The question is at which shear strain between [11-20] and [0001] the band gap of InP (wurtzite) reaches 0.635 eV, within 0.004 eV, and PBEsol calculations in the unnamed code are used to find it. Only 0, +1.5, +3 and +4.5 % are available as settings for the runs.

Starting at +1.5 %, the calculation yields 0.622 eV.

That is too low, and since a single run does not show which way to go, a second run was made at +3 %, giving 0.590 eV.

Since the value moved away from the target, 0 % on the opposite side comes next and gives 0.636 eV.

That is within the tolerance of the target, so the search stops here.